At which strain along [0001] under uniaxial stress does the mean nearest-neighbour distance of FeNi2Pd (R3m) come to 2.5028 Å, within 0.0020 Å? We answer this with MACE-MPA-0 calculations in MACE. At present, runs can be done only at -3, -2, -1 and 0 %.

We start at 0 % and obtain 2.5414 Å. So far the result is too high, and stretching a crystal usually moves its atoms apart. The search therefore moves to -1 %, giving 2.5310 Å.

A linear estimate from the last two runs puts the target near -3.7 %. We run at -3 %, the closest available setting, and get 2.5030 Å. This is within tolerance of the target, so the search ends.